The task here is to find the biaxial strain in the (0001) plane at which the density of GaN (wurtzite) comes to 6.15 g/cm³, within 0.01 g/cm³. We answer it by calculation with AM05 in VASP. For this question the available settings are -2.25, -1.5, -0.75 and 0 %, and the answer must be drawn from among them.

A first calculation at 0 % yields 6.13 g/cm³.

The value so far is too low. Since stretching a crystal usually lowers its density, the next setting lies on the side that corrects this, and it is −0.75 %. It gives 6.20 g/cm³.

Neither −0.75 % nor 0 % gives a result within the tolerance, although the target of 6.15 g/cm³ lies between them and they are neighbours among the available settings. Of the two, 0 % is closer, at 6.13 g/cm³. Drawing a straight line between the two results, one reaches the target at about −0.21 %.